The aim is to find which of 10 crystals of space group P-43m that contain arsenic has a maximum zone-centre phonon frequency without LO shift of 327 cm⁻¹, to within 9 cm⁻¹. The maximum zone-centre phonon frequency without LO shift is calculated with PBEsol in VASP, one candidate at a time. Previous calculations give the bulk modulus for each of the candidates. These values are set out in the table that follows.

```
candidate  bulk modulus (GPa)
Ga4AsN3                136.37
Ga4AsP3                 81.01
Al4AsN3                146.87
AlIn3As4                59.77
Ga3AlAs4                70.20
In4AsN3                103.74
B4AsN3                 269.60
Ga4As3N                 84.09
Al4SbAs3                66.47
Al4AsP3                 83.11
```

Earlier results for crystals of space group P-43m that contain arsenic show that those with a higher bulk modulus mostly have a higher maximum zone-centre phonon frequency without LO shift. This trend, which holds for crystals of space group P-43m that contain arsenic, guides the choice of candidates.

The first calculation, for Al4AsP3, yields 423 cm⁻¹. This is too high, so the next candidate has a lower bulk modulus: AlIn3As4, with 59.77 GPa. It gives 326 cm⁻¹. The search therefore ends here, after two runs, with this crystal as the answer.